Choice of biaxial strain in the (001) plane for a required density in Hf2SiN4 (I-42d)

This memo tracks a search on Hf2SiN4 (I-42d). The biaxial strain in the (001) plane is varied until the density is 8.664 g/cm³ within 0.030 g/cm³. All runs use PBE in VASP 6.6.1. Results can be obtained only for -2.4, -1.2, 0, +1.2 and +2.4 %.

Run 1 at 0 % gives 8.413 g/cm³.

Current result: too low. From physics, stretching a crystal usually lowers its density. So the search moves to -2.4 %. Result: 8.662 g/cm³. This is within the tolerance. The search ends after two runs.